Search over biaxial strain in the (001) plane for a target density of states near the Fermi level of Fe2Co2NiPd3 (P2/m)

This section finds the biaxial strain in the (001) plane giving Fe2Co2NiPd3 (P2/m) a density of states near the Fermi level of 0.858 states/eV per atom, within 0.004 states/eV per atom, using PW91 calculations in SIESTA 5.4.2. Calculations are available only at -1.6, -0.8, 0, +0.8 and +1.6 %.

The search starts at 0 %, which gives 0.896 states/eV per atom.

Since the result exceeds the target and one run cannot show the trend, −0.8 % is tried next. Result: 0.878 states/eV per atom.

A linear estimate based on the last two runs gives −1.69 %. The closest available setting is −1.6 %. It yields 0.860 states/eV per atom.

That lies within the tolerance, so no further runs are made.